## Adjusting pressure to reach a given lattice parameter c in ZnGeN2 (R3m)

At which pressure does ZnGeN2 (R3m) have a lattice parameter c of 15.5732 Å, within 0.0200 Å? This is determined with PBEsol calculations in GPAW. Permitted settings for the runs are 0, 3, 6 and 12 GPa. Intermediate values are not available.

Starting at 3 GPa gives 15.6704 Å.

Pressure usually shortens the lattice parameters. As the value is too high, 6 GPa is the next setting to try. It gives 15.5862 Å.

The target is met within the tolerance, which ends the search.